### Which of the crystals of space group R-3m meets a set Young's modulus

Which of 12 crystals of space group R-3m has a Young's modulus of 246.5 GPa, within 9.0 GPa? We calculate the Young's modulus one candidate at a time with MACE-MPA-0 in MACE 0.3.16.

The table below lists the mean nearest-neighbour distance for each candidate, as known from earlier calculations.

```json
[
  {"candidate": "Th2Zn17", "mean nearest-neighbour distance (Å)": 2.6551},
  {"candidate": "SrCaCl4", "mean nearest-neighbour distance (Å)": 2.9401},
  {"candidate": "AgAsS2", "mean nearest-neighbour distance (Å)": 2.6502},
  {"candidate": "Mg6ZnSe7", "mean nearest-neighbour distance (Å)": 2.7317},
  {"candidate": "Hf8BN3O4", "mean nearest-neighbour distance (Å)": 2.2541},
  {"candidate": "CdPbTe2", "mean nearest-neighbour distance (Å)": 3.1282},
  {"candidate": "Ir4SiGe", "mean nearest-neighbour distance (Å)": 2.4490},
  {"candidate": "YZrN2", "mean nearest-neighbour distance (Å)": 2.3449},
  {"candidate": "Cd7Se5S2", "mean nearest-neighbour distance (Å)": 2.8272},
  {"candidate": "Hf5B4C", "mean nearest-neighbour distance (Å)": 2.3947},
  {"candidate": "Ga2TeS", "mean nearest-neighbour distance (Å)": 2.7831},
  {"candidate": "BaAu4As2", "mean nearest-neighbour distance (Å)": 2.7875}
]
```

Earlier results for crystals of space group R-3m show that those with a larger mean nearest-neighbour distance mostly have a lower Young's modulus. This guides the choice of candidates. We start with Mg6ZnSe7, which gives 94.5 GPa. Below target, so we choose a smaller mean nearest-neighbour distance. Hf5B4C (2.3947 Å) gives 251.9 GPa. Here the search ends, since this is the crystal that was looked for.